### Finding a wanted longitudinal speed of sound among crystals that contain rhenium

I used PET-OMat-S in UPET to find which of 14 crystals that contain rhenium reaches a longitudinal speed of sound of 5.83 km/s. The tolerance was 0.20 km/s, and each run covered one candidate. Here is the volume per atom of each candidate, taken from earlier calculations.

| candidate | structure | volume per atom (Å³) |
|---|---|---|
| NiReP | P-62m | 12.06 |
| ReW3 | P4/mmm | 15.90 |
| Re3W | P4/mmm | 15.41 |
| Re2SiGe | P2_1 | 14.51 |
| Re3MoO12 | P4/mmm | 13.67 |
| ReMoO6 | P4mm | 13.88 |
| NiReP | Pnma | 12.11 |
| RbRe2O6 | Fd-3m | 15.30 |
| K2ReBr6 | Fm-3m | 33.60 |
| TaRe2 | CdI2 type | 16.01 |
| Zn2Re2O7 | Fd-3m | 11.92 |
| NiPt2Re | P4/mmm | 14.35 |
| CrReO4 | P-43m | 14.69 |
| ReTeS | F-43m | 21.77 |

The choice was guided by earlier results for crystals that contain rhenium. In those, a larger volume per atom mostly came with a lower longitudinal speed of sound.

1. The first candidate is Re3MoO12. Its longitudinal speed of sound comes out as 7.57 km/s.
2. That is too high. So the next candidate has a larger volume per atom: ReTeS, at 21.77 Å³. It gives 3.83 km/s.
3. From the last two runs, a linear estimate gives a volume per atom of roughly 17.44 Å³. TaRe2 has 16.01 Å³, the nearest of those left. The result is 4.82 km/s.
4. The value is too low. Next came ReMoO6, with a smaller volume per atom of 13.88 Å³. That gives 6.99 km/s.
5. A straight line through the last two points suggests a volume per atom of about 15.02 Å³. So I took RbRe2O6, at 15.30 Å³, the closest remaining match. That gives 5.79 km/s.

That matches the target of 5.83 km/s. The search ends with this crystal, after five runs.